Which strain along [010] under uniaxial stress gives Ni8SiGe3 (Pmm2) a mean nearest-neighbour distance of 2.349 Å, within 0.001 Å? Runs with r2SCAN in VASP 6.6.1 settle the question. Calculations are available only at the following settings: -1.5, -0.75, 0, +0.75 and +1.5 %.

A first run is made at 0 %. It gives 2.342 Å. The value so far is too low. Since stretching a crystal usually moves its atoms apart, the next run uses +0.75 %, which gives 2.346 Å. The last two runs, joined by a straight line, meet the target at about +1.31 %. The run at +1.5 %, the nearest available, gives 2.349 Å. This is within the tolerance, which ends the search after three runs.

All runs, in the order performed, are collected in the table below.

| strain (%) | mean nearest-neighbour distance (Å) |
|---|---|
| 0 | 2.342 |
| 0.75 | 2.346 |
| 1.5 | 2.349 |